This search finds the biaxial strain in the (001) plane for which Sc6GaN7 (Immm) reaches a mean nearest-neighbour distance of 2.2207 Å, with a tolerance of 0.0005 Å. Runs use SevenNet-l3i5 in SevenNet. Calculations can be set up at -1, -0.5, 0, +0.5 and +1 % and at no other settings.

The first run, at 0 %, gives 2.2235 Å. The current value is too high, and stretching a crystal usually moves its atoms apart. The search therefore moves to -0.5 %. The result there is 2.2210 Å. The search ends at -0.5 %: 2.2210 Å meets 2.2207 Å, after two runs.